Minimum direct gap of Ge3N4 (P31c) as a function of biaxial strain in the (0001) plane

Target: a minimum direct gap of 3.203 eV for Ge3N4 (P31c), within 0.050 eV. Setting: biaxial strain in the (0001) plane. Method: r2SCAN in VASP 6.6.1. The available settings are limited to -2, -1, 0, +1 and +2 %.

Run one is at 0 % and comes out at 2.757 eV. The value is too low so far. One run is not enough to tell which direction helps, so we try −1 % next, which gives 2.983 eV.

Using a straight line through the two latest runs, the estimate is about −2.0 %. The nearest setting available is −2 %. Result: 3.173 eV. That is within tolerance of the target, so the search stops here after three runs.

The table below lists every run described above, in the order in which it was made.

```
strain (%)  minimum direct gap (eV)
0                             2.757
−1                            2.983
−2                            3.173
```